Finding the share of S replaced by Se that gives CdHg5S6 (Pm) a chosen lattice parameter a

This section finds the share of S replaced by Se at which CdHg5S6 (Pm) has a lattice parameter a of 7.650 Å, within 0.020 Å. The runs use PBE in the unnamed plane-wave code. Values can be obtained at 0, 16.7, 50, 83.3 and 100 %, but not in between.

A first run is made at 0 %. The result is 7.321 Å. Too low a result at the end of the range leaves only one direction open. The first run gave such a result. The next run therefore uses 16.7 %. It yields 7.376 Å. By a linear estimate from the last two runs, the target lies at about 100 %. The next run is at 100 %, the closest setting. It gives 7.650 Å. This is within the tolerance. The search ends here.